Which of 11 point defects in crystals that contain niobium has a change in volume per atom of 0.960 %, to within 0.200 %? To answer this, the change in volume per atom is calculated candidate by candidate with PBE+D3(BJ), using VASP. For each candidate, the distance to the site's neighbours is already known from previous calculations, as the table shows.

```
candidate   crystal structure                                            defect  mean distance to neighbours (Å)
Nb2TeSe3                 P3m1  16.7% Sb, +1% biaxial strain in the (0001) plane                             2.91
NbW2MoSe8                Pmm2                        Cl-doped, cell of 24 atoms                             2.47
Nb4Se3S5                 P3m1                                          6.67% Cl                             2.55
Ta3NbSe8                P-6m2                                           12.5% I                             2.80
NbSnS4                  P-3m1                                            25% Sb                             2.93
TaNbSe2S2                P3m1                                          5.56% As                             2.57
NbWSe4                  P-6m2                         V-doped, cell of 24 atoms                             2.50
NbTeS                   P-6m2                         N-doped, cell of 24 atoms                             2.04
NbWMo2Se8                P3m1                                            25% Al                             2.51
TaNbSe3S                 P3m1                        Sb-doped, cell of 24 atoms                             2.76
Nb2Mo2Se7S               P3m1                                            25% Sb                             2.71
```

In earlier results for point defects in crystals that contain niobium, those with a larger distance to the site's neighbours have mostly shown a larger change in volume per atom too, and the selection of candidates relies on this.

The calculation for Nb4Se3S5 with 6.67% Cl, the first candidate, yields 0.392 %. Since the result lies below the target, we turn to a crystal with a larger distance to the site's neighbours, namely TaNbSe2S2 with 5.56% As at 2.57 Å. It gives 0.922 %. With this value inside the tolerance, the crystal sought has been found, and the search ends after two runs.